Which of the 10 crystals of space group Cm that contain arsenic reaches a formation energy of -0.1156 eV/atom, within 0.0070 eV/atom? The candidates are calculated in turn with PBE, using CP2K 2026.2.

The mean atomic mass is already known for each candidate and is listed below.

```
candidate       mean atomic mass (u)
Ta2W2Mo2As5P                   110.6
TaNb3As6P2                      80.9
Al3Ga3Bi2Sb3As                  95.7
Ga2In2AsP3                      67.1
AlGa2As3                        65.2
AlGa2InSb2As2                   84.3
Al3Ga3Sb2As4                    69.4
Al3Ga2Sb3As2                    73.6
Al2In4As5P                      76.6
Al2Ga2Sb3As                     79.2
```

In earlier results for crystals of space group Cm that contain arsenic, the mean atomic mass and the formation energy mostly rise together: a higher mean atomic mass goes with a higher formation energy. This is used to select the next candidate.

We begin with Al3Ga3Sb2As4, which gives -0.3303 eV/atom. This is too low, so a crystal with a higher mean atomic mass is chosen next: Al3Ga3Bi2Sb3As, with a mean atomic mass of 95.7 u. It gives -0.1173 eV/atom. This crystal is therefore the one that was sought, and the search ends here.